**Finding the strain along [010] under uniaxial stress that gives Sr5Sb3O12 (P-1) a chosen volume per atom**

Using MACE-MPA-0 in MACE 0.3.16, I searched for the strain along [010] under uniaxial stress at which Sr5Sb3O12 (P-1) has a volume per atom of 14.883 Å³, within 0.010 Å³. Only the settings -1.6, -0.8, 0, +0.8 and +1.6 % are open to calculation here.

I started at -0.8 %, which gives 14.734 Å³. The current value is too low. From physics, stretching a crystal usually gives it more volume. The next setting is therefore 0 %, and there the value is 14.782 Å³. Drawing a straight line through the last two points puts the target at about +1.68 %. At +1.6 %, the closest available setting, the result is 14.880 Å³. I accepted this value, since it lies within the tolerance, and made no further runs.